**WMoO6 (single layer): adjusting the strain along a shortest lattice vector under uniaxial stress to reach a given band gap**

We want to know the strain along a shortest lattice vector under uniaxial stress for which the band gap of WMoO6 (single layer) comes to 1.429 eV within 0.010 eV. Calculations with PBEsol+U, carried out in VASP, will tell us. The crystal structures used here had been relaxed beforehand with PBE. The calculations in this exercise can only be run at the following settings: 0, +0.5, +1 and +1.5 %.

Our first run is at 0 %, and it comes out at 1.466 eV.

Since the first run already sat at an end of the range and came out too high, the search can only move the other way. +0.5 % gives 1.407 eV.

The search ends without a match. The neighbouring settings 0 % and +0.5 % give results on either side of the target of 1.429 eV, but neither falls within the tolerance. The closer of the two is +0.5 %, with 1.407 eV, and a straight line between the two results would reach the target at about +0.31 %.